Volume per atom across crystals that contain lanthanum: finding a suitable candidate

Target: a volume per atom of 23.95 Å³, within 0.70 Å³. Candidates: 14 crystals that contain lanthanum. Method: MACE-MPA-0 in MACE 0.3.16, one crystal per run. Each candidate's mean atomic mass is known beforehand and appears in the table below.

| candidate | structure | mean atomic mass (u) |
|---|---|---|
| La4Ti3O12 | R-3 | 46.9 |
| LaCo2BO6 | R32 | 36.4 |
| La2CuRuSb4 | P-4m2 | 116.2 |
| LaNbAl2O7 | Cmcm | 36.2 |
| La2Si3N4O3 | P-42_1m | 38.8 |
| LaIn2BiO6 | P-3m1 | 67.4 |
| NaLaBiI | P4/mmm | 124.4 |
| La2ScAlO6 | P-6m2 | 44.6 |
| LiLaAu4Ge4 | P4mm | 122.4 |
| LaLuIn2O6 | R32 | 64.0 |
| LaAs | rock salt | 106.9 |
| NaLaTi2O6 | Amm2 | 35.4 |
| La2AlRuSe6 | P4/mmm | 88.0 |
| LaFePtSn2 | I-4m2 | 125.5 |

We rely on a trend seen earlier for crystals that contain lanthanum: where the mean atomic mass is higher, the volume per atom is mostly larger as well. This helps decide which candidate comes next.

Run 1: La2Si3N4O3, giving 13.08 Å³. Too low. We move to a crystal with a higher mean atomic mass, namely La2AlRuSe6 (88.0 u), which gives 23.75 Å³. That meets the requirement, and this crystal is the one the search was after. The search took two runs.